At which biaxial strain in the (110) plane does Rh (fcc) attain a volume per atom of 13.57 Å³, within a tolerance of 0.04 Å³? Calculations with r2SCAN in VASP are used to answer this. Calculations are available only at the following settings: -2, -1, 0, +1 and +2 %.

At 0 %, the starting point, the calculation returns 13.77 Å³. At this stage the result is too high. It is known that stretching a crystal usually gives it more volume. The search therefore moves to −2 %, where the calculated value is 13.40 Å³. A straight line through the last two runs reaches the target at about −1.1 %. The nearest available setting is −1 %, which gives 13.58 Å³. This is sufficiently close to 13.57 Å³, and the search concludes at this point.